# Which biaxial strain in the (0001) plane gives KSrCO3F (P-6m2) the wanted volume per atom

The volume per atom of KSrCO3F (P-6m2) was to be brought to 15.59 Å³, within 0.04 Å³, by choosing the biaxial strain in the (0001) plane. Each run used r2SCAN in VASP. Runs were possible only at -3, -2, -1 and 0 %.

A first calculation at −3 % returned 15.31 Å³. It is known that stretching a crystal usually gives it more volume. Because the current value was too low, −2 % was chosen next. It gave 15.57 Å³. As this lay within the tolerance, the search stopped here, having used two runs.